Locating a prescribed formation energy among crystals of space group P-6m2 that contain selenium

Task: among 13 crystals of space group P-6m2 that contain selenium, find one with a formation energy of -0.3115 eV/atom (tolerance 0.0200 eV/atom). Method: rVV10, in the unnamed code, one candidate per run. The volume per atom of each candidate is known from earlier calculations:

| candidate | volume per atom (Å³) |
|---|---|
| NbWMo2Se8 | 21.718 |
| GaHgSeS | 27.744 |
| KGaSeS | 29.100 |
| TaCoTe2Se2 | 23.531 |
| TaMnTe2Se2 | 24.449 |
| TaFeSe2S2 | 19.792 |
| WMoTe2Se2 | 23.852 |
| MgPbSe2 | 33.660 |
| InSe | 30.660 |
| NbSbSe4 | 25.128 |
| NbW3Se8 | 21.733 |
| HgSnSe2 | 35.680 |
| NbWSe4 | 22.125 |

The choice is guided by earlier results for crystals of space group P-6m2 that contain selenium, in which those with a larger volume per atom mostly also have a higher formation energy. First, NbWMo2Se8. Result: -0.6027 eV/atom. The result falls short of the target. Next: KGaSeS, whose volume per atom is larger (29.100 Å³). Result: -0.3295 eV/atom. The result matches the target -0.3115 eV/atom, so this is the crystal looked for. The search stops after two runs.